# Locating a target minimum direct gap for CsF (rock salt) by varying the pressure

To find the pressure that brings the minimum direct gap of CsF (rock salt) to 5.48 eV within 0.01 eV, a series of PBEsol calculations was run in VASP. Calculations are, however, available only at 0, 1, 2 and 3 GPa, so the answer must be drawn from these settings alone.

The calculation at 0 GPa returns 5.61 eV.

At the extreme setting tried first, the value came out too high. This leaves only the settings on one side of it, and of these 2 GPa is the next to be tried, yielding 5.48 eV. The result lies within the tolerance, so no further runs are needed.